# Finding the pressure that gives CO2 (Cmce) the effective electron mass we want

At what pressure does the effective electron mass of CO2 (Cmce) reach 1.77 mₑ, to within 0.01 mₑ? In this example we answer that question with SOGGA11 calculations in VASP. Before these calculations, the crystal structures were relaxed with a different method, r2SCAN+rVV10. Each calculation has to use one of the settings listed here: 0, 0.5, 1 and 2 GPa.

At 0 GPa, the first run comes out at 1.90 mₑ.

Our first run sat at one end of the range of settings, and the value it gave was too high. The only way forward is towards the other end, so we try 1 GPa next and obtain 1.77 mₑ. This lies within the tolerance, so the search is finished after two runs.